Which of 13 crystals of space group P2 has a band gap of 3.589 eV, to within 0.100 eV? We calculate the band gap for one candidate at a time, using LDA in SIESTA.

Before we begin, it helps to look at the formation energy of each candidate, known from earlier calculations.

| candidate | formation energy (eV/atom) |
|---|---|
| TiTaNbSi6 | -0.6418 |
| NiAuSn6Bi2 | -0.0598 |
| SiGeSnO6 | -1.9905 |
| HfSiSnO6 | -2.6152 |
| TiTaVSi6 | -0.6107 |
| MgZnW2O8 | -2.7116 |
| MgCdW2O8 | -2.5081 |
| Sc2TaNbO8 | -3.6944 |
| MgZnMo2O8 | -2.5617 |
| Ti2Al5Ni | -0.2548 |
| SiSnCO6 | -1.8436 |
| TiTaWSi6 | -0.5642 |
| AgAuSn6Bi2 | -0.0115 |

In earlier results for crystals of space group P2, the formation energy and the band gap mostly move in opposite directions, with a higher formation energy going with a smaller band gap. This tells us which candidate to pick.

1. We begin with MgZnW2O8, which gives a band gap of 3.054 eV.
2. Since the value is too low, we look for a lower formation energy. Sc2TaNbO8 has -3.6944 eV/atom, and its result is 3.649 eV.

This lies within the tolerance, so we have found our crystal after two runs.